The question is which of 10 crystals of two elements has a band gap of 2.0 eV, within 0.2 eV. It is answered by calculating the band gap of the candidates one by one, with PBEsol+SOC in the unnamed code. Each candidate has a known mean atomic mass, and these values are listed in the following table.

```
candidate             mean atomic mass (u)
LaBr3 (P6_3/m)                        94.7
LiI (rock salt)                       66.9
PtAs2 (pyrite)                       115.0
Li2Te (antifluorite)                  47.2
BaS3 (P-42_1m)                        58.4
InTe (rock salt)                     121.2
YTe (rock salt)                      108.3
Rb2S (antifluorite)                   67.7
SrF2 (fluorite)                       41.9
HgF2 (fluorite)                       79.5
```

Earlier results for crystals of two elements show that those with a higher mean atomic mass mostly have a smaller band gap. This is used to guide the choice of the next candidate.

1. A value of 1.3 eV is obtained for BaS3, the first candidate.
2. A lower mean atomic mass should bring the value up, so Li2Te is chosen, with 47.2 u. Its result is 2.1 eV.

Since the result is close enough to the target, 2.0 eV, this crystal is taken as the answer.